Pressure required for a target lattice parameter c in Al2SeS (R3m)

Al2SeS (R3m): the pressure is sought at which the lattice parameter c equals 46.000 Å within 0.100 Å. Runs use PBE+D3(BJ) in VASP. Runs are available only at 0, 1.5, 3 and 4.5 GPa.

The first run, at 1.5 GPa, gives 46.710 Å. The result so far is too high, and pressure usually shortens the lattice parameters. This points to 3 GPa, which gives 45.938 Å.

This meets the target of 46.000 Å within tolerance, so no further runs are needed. The interpolated setting for exactly 46.000 Å is about 2.88 GPa.